### Searching among crystals of space group P3m1 for a given maximum zone-centre phonon frequency without LO shift

Among 11 crystals of space group P3m1, which one has a maximum zone-centre phonon frequency without LO shift equal to 608.7 cm⁻¹, to within 20.0 cm⁻¹? We answer this by calculating the maximum zone-centre phonon frequency without LO shift of candidates in turn, using MACE-MPA-0 in MACE.

The table below gives the bulk modulus of each candidate, taken from earlier calculations.

```
candidate,bulk modulus (GPa)
ZrNbWC3,334.1
TiTaCo,150.0
TiNb4VN6,285.9
Ga2BP3,89.9
NbSiN2,231.3
MgCuSeS,54.0
TaW2Mo3C6,400.1
CoNi2Pd,194.1
In6SbAs5,48.8
Zn5CdSeS5,62.8
VWCN,343.1
```

Among crystals of space group P3m1, a higher bulk modulus has mostly gone with a higher maximum zone-centre phonon frequency without LO shift in earlier results, and this guides which candidate to try. The search opens with TiTaCo, which gives 185.7 cm⁻¹. That is too low, so we turn to a crystal with a higher bulk modulus: TaW2Mo3C6, whose bulk modulus is 400.1 GPa. It gives 618.4 cm⁻¹. This is the crystal we were looking for, so the search ends here.